We ask at which strain along [100] under uniaxial stress the density of ZrHf2TiO8 (Pmm2) reaches 6.312 g/cm³, within 0.007 g/cm³, and answer with PBE calculations in VASP. Runs are available at -1.5, 0, +1.5 and +3 % and at no other setting.

The first run, at 0 %, gives 6.327 g/cm³. With the value too high, the study turns to the side that the physics favours, because stretching a crystal usually lowers its density. It runs +3 % and obtains 6.255 g/cm³. The runs at 0 % and +3 % enclose the target. We choose +1.5 % in between and obtain 6.293 g/cm³. Settings 0 % and +1.5 % are neighbours, and their results enclose the target of 6.312 g/cm³. Neither result lies within the tolerance, so the search stops without a match. The nearest result belongs to 0 % (6.327 g/cm³), and a straight line between the two reaches 6.312 g/cm³ at roughly +0.7 %.

The next table gives each run from the description above in its original order.

| strain (%) | density (g/cm³) |
|---|---|
| 0 | 6.327 |
| 3 | 6.255 |
| 1.5 | 6.293 |